The question is this. At what pressure does the band gap of Na2Te (antifluorite) reach 2.398 eV, within 0.030 eV? We answer it with PW91 calculations in GPAW 26.7.0. The available settings are 0, 1.5, 3, 4.5 and 6 GPa. No others can be run.

A first calculation at 0 GPa gives 2.052 eV. Starting at an extreme setting gave a value that was too low. Only one direction is now open. The next run uses 1.5 GPa and returns 2.232 eV. A linear estimate from the last two points puts the target near 2.9 GPa. We run at 3 GPa, the closest setting on offer, and get 2.384 eV. That is close enough to 2.398 eV. The search stops after three runs.

The table below lists every run described above, in the order in which they were made.

\begin{tabular}{lr}
\hline
pressure (GPa) & band gap (eV) \\
\hline
0 & 2.052 \\
1.5 & 2.232 \\
3 & 2.384 \\
\hline
\end{tabular}